This section looks for the biaxial strain in the (0001) plane at which the density of Si3C (P3m1) comes to 2.73 g/cm³ (to within 0.01 g/cm³). The calculations use r2SCAN in VASP. A run may be requested at -1, -0.5, 0, +0.5 and +1 %, but not at any other setting.

We begin at 0 %, which gives 2.71 g/cm³. The current value is too low. It is known that stretching a crystal usually lowers its density, so the appropriate next step is -0.5 %, for which the value is 2.73 g/cm³. Since this is close enough to 2.73 g/cm³, the search ends at this point.